## Finding the share of Al replaced by In that gives Al (fcc) a wanted mean nearest-neighbour distance

Our aim is to tune the share of Al replaced by In until the mean nearest-neighbour distance of Al (fcc) equals 3.14 Å within 0.02 Å, with every step computed using MACE-MPA-0 in MACE. Runs can be made at 0, 25, 50 and 75 %, but not at values in between or beyond these.

Starting at 75 %, we obtain 3.26 Å. An extreme setting was used for the first run, and the value it produced is too high. This leaves settings on one side only, and the natural next step is 25 %. That run gives 2.99 Å. The linear estimate based on the two most recent runs is about 53 %. Since 50 % is the nearest setting available, we calculate there and find 3.13 Å. With this result inside the tolerance, the search stops, having taken three runs in total.